Target formation energy in crystals that contain tungsten

We search 15 crystals that contain tungsten for a formation energy of -0.4868 eV/atom, within 0.0300 eV/atom. One candidate is calculated at a time, with PBEsol in VASP 6.6.1. For each candidate, the mean nearest-neighbour distance is known from earlier calculations. The table shows these values.

| candidate | structure | mean nearest-neighbour distance (Å) |
|---|---|---|
| NbWSi2Ge2 | Cm | 2.66 |
| W2Mo5N7 | P-6m2 | 2.16 |
| W2Mo5 | C2/m | 2.71 |
| TiW3CN3 | P3m1 | 2.15 |
| W4Mo3N7 | P3m1 | 2.16 |
| Al2W | antifluorite | 2.62 |
| MgCu2WO6 | R3 | 1.95 |
| NbW3C4 | Pm-3m | 2.18 |
| Ti2W5 | Fmmm | 2.72 |
| W3Mo5N8 | P-3m1 | 2.15 |
| NbW2 | I4/mmm | 2.75 |
| Ni8WMo | P4/m | 2.50 |
| Nb4WSi5 | R-3m | 2.52 |
| WMoB2 | I-4m2 | 2.09 |
| Ti3W | Fm-3m | 2.74 |

Among crystals that contain tungsten, a larger mean nearest-neighbour distance mostly goes with a higher formation energy. Earlier results show this, and the search uses it. The first candidate is Al2W. Its formation energy comes out as 0.7288 eV/atom. Above the target, so we move to a smaller mean nearest-neighbour distance. WMoB2 has 2.09 Å and gives -0.5000 eV/atom. This is the crystal the search looked for.